### Searching crystals of space group F-43m for a specified band gap

Which of 10 crystals of space group F-43m has a band gap of 4.865 eV, within 0.200 eV, is determined by calculating the band gap of one candidate at a time with PW91 in GPAW. Before these calculations, all structures were relaxed with PBE. Known values of the mean atomic mass are available for all candidates and are given in the following table.

| candidate | mean atomic mass (u) |
|---|---|
| TiRh4W | 107 |
| TiSiO4 | 23 |
| WSBr | 99 |
| CsRbZrCl6 | 58 |
| HfSiO4 | 45 |
| YMgCdAu | 106 |
| ZrSiO4 | 31 |
| YMgInAu | 106 |
| ZrNi5 | 64 |
| MgCu4Sn | 66 |

The selection relies on a trend seen in earlier results for crystals of space group F-43m: a higher mean atomic mass mostly accompanies a smaller band gap.

For the first candidate, YMgInAu, the band gap comes out as 0.000 eV. With the value too low, the next choice is ZrSiO4, whose mean atomic mass of 31 u is lower. The calculation gives 4.923 eV. The value is within the tolerance of the target, so this is the crystal that was looked for, and two runs were needed.